At which pressure does WS2 (2H-MoS2 type) have a width of the top valence band of 2.27 eV, within 0.01 eV? To find out, we run PBEsol calculations in the unnamed code at several settings. Here the available settings are -2, -1, 0, 0.3, 0.7, 1.5, 3, 5, 7.5, 9 and 10 GPa, and results exist for no others.

Starting at -2 GPa, the result is 1.96 eV. We started at one end of the available settings, and the value there is too low. Only the settings on the opposite side can help, so the next run uses 0 GPa and yields 2.05 eV. Taking the last two runs as points on a straight line puts the target at roughly 4.89 GPa. Running at 5 GPa, as near to that as the settings allow, gives 2.21 eV. Drawing a straight line through the last two results, we expect the target near 6.88 GPa. We therefore run at 7.5 GPa, the closest available setting, and obtain 2.27 eV. That is close enough to the target, and the search is complete after four runs.

Each run mentioned above appears once in the table that follows, in the order it was done.

```
pressure (GPa)  top valence band width (eV)
-2                                     1.96
0                                      2.05
5                                      2.21
7.5                                    2.27
```